### Matching a target band gap within a set of crystals that contain hafnium

We want to find, among 13 crystals that contain hafnium, one whose band gap is 1.303 eV to within 0.100 eV. Each candidate is calculated in turn with PBE in SIESTA. These calculations start from structures that had already been relaxed with r2SCAN.

The following table lists the mean atomic mass of all candidates, which is already available.

| candidate | structure | mean atomic mass (u) |
|---|---|---|
| Zr2HfTiO8 | Amm2 | 45 |
| Hf2SiC | Pmmn | 99 |
| ZrHf2TiC2N2 | P4/mmm | 69 |
| Hf2Ir | I4/mcm | 183 |
| HfAl | Cmcm | 103 |
| HfTaNb2N4 | P4mm | 75 |
| HfTiO4 | C2/m | 48 |
| Hf7VSi8 | Pmmm | 95 |
| ZrHfGe2O6 | P4mm | 51 |
| HfSnS4 | I-4m2 | 71 |
| ZrHf2TiO8 | R3m | 52 |
| Zr2HfGeO8 | Amm2 | 47 |
| BaNaHfBiO6 | P4_2/mmc | 64 |

Earlier results for crystals that contain hafnium show that those with a higher mean atomic mass mostly have a smaller band gap, and this guides which candidate to try next. The first candidate is ZrHf2TiO8, and its band gap comes out as 1.981 eV. The target lies below this value. The next crystal should have a higher mean atomic mass, and HfSnS4, at 71 u, is chosen. Its result is 0.859 eV. Fitting a straight line through the two most recent results gives a mean atomic mass of about 63 u, and the nearest remaining candidate, BaNaHfBiO6 at 64 u, yields 1.264 eV. This crystal meets the tolerance, and the search closes after three runs.